For NbMnP2 (P-3m1), the question is which pressure brings the density to 6.230 g/cm³, within 0.008 g/cm³. This is answered by calculations with MACE-MPA-0 in MACE 0.3.16. Runs are limited to 0, 1.5, 3 and 4.5 GPa, and no intermediate settings are available.

At 0 GPa, the starting point, the result is 6.115 g/cm³. So far the value is too low. It is known that pressure raises the density. The search therefore moves to 1.5 GPa, which gives 6.176 g/cm³.

The last two results define a straight line that meets the target at about 2.8 GPa. At 3 GPa, the nearest setting available, the value is 6.230 g/cm³. The result is within the tolerance of the target value, so no further runs are needed.

For reference, every run discussed so far is summarised below, in the order in which it was made.

| pressure (GPa) | density (g/cm³) |
|---|---|
| 0 | 6.115 |
| 1.5 | 6.176 |
| 3 | 6.230 |